## Locating the biaxial strain in the (001) plane that sets the mean nearest-neighbour distance of SrCl2 (fluorite)

We sought the biaxial strain in the (001) plane at which the mean nearest-neighbour distance of SrCl2 (fluorite) reaches 3.020 Å, within 0.003 Å, using PBEsol calculations in Quantum ESPRESSO. The accessible settings are restricted to -2, -1, 0, +1 and +2 %.

We started at -2 % and obtained 2.963 Å. So far the result is too low. It is known that stretching a crystal usually moves its atoms apart. The search therefore moves to 0 %. There the value is 2.991 Å. The last two runs define a straight line that meets the target at roughly +2.1 %. The nearest setting we could use was +2 %, and it gave 3.020 Å. This meets the tolerance. In total, the search required three runs.

A complete record of the runs, in the order in which they were made, is given in the table below.

```
strain (%)  mean nearest-neighbour distance (Å)
-2                                        2.963
0                                         2.991
2                                         3.020
```